The question was which of 10 crystals that contain fluorine has a volume per atom of 14.4 Å³, within 0.8 Å³. We calculated the volume per atom for one candidate at a time with PBE+D3 in CP2K 2026.2.

We used the known mean atomic mass of the candidates, listed here.

\begin{tabular}{lrr}
\hline
candidate & structure & mean atomic mass (u) \\
\hline
SrF2 & fluorite & 41.9 \\
Ca2SnPbF8 & P4mm & 46.5 \\
CdHgPF & P-6m2 & 90.7 \\
SrPbI2F2 & R-3m & 97.8 \\
LuF3 & P-3m1 & 58.0 \\
LiF & rock salt & 13.0 \\
SbPF10 & P-1 & 28.6 \\
BaSnF4 & P4/nmm & 55.3 \\
LiF & wurtzite & 13.0 \\
Cs2ClF & R-3m & 80.1 \\
\hline
\end{tabular}

We used a trend from earlier results for crystals that contain fluorine: those with a higher mean atomic mass mostly have a larger volume per atom.

We started with LiF (rock salt), which gave 8.0 Å³. The result fell short of the target, so we went to SrF2, whose mean atomic mass of 41.9 u is higher. It gave 16.6 Å³. From a linear estimate through the last two results, the target lay near a mean atomic mass of 34.5 u. Of the candidates left, SbPF10 came closest with 28.6 u. It gave 14.5 Å³. It was within the tolerance, so this crystal was the one sought and the search stopped.